For Si (diamond), the strain along [110] under uniaxial stress giving a volume per atom of 19.732 Å³ within 0.030 Å³ is searched for, using LDA as implemented in SIESTA. The settings considered here are restricted to -2.4, -1.2, 0, +1.2 and +2.4 %.

Starting at 0 %, the calculation gives 19.887 Å³.

It is known that stretching a crystal usually gives it more volume. With the current value too high, the calculation was therefore repeated at -2.4 %, which yielded 19.608 Å³.

From a straight line through the two most recent results, the target is expected at about -1.3 %. The run is made at -1.2 %, the nearest available setting, and gives 19.749 Å³.

The target is thus reached within the tolerance, and the search was completed after three runs.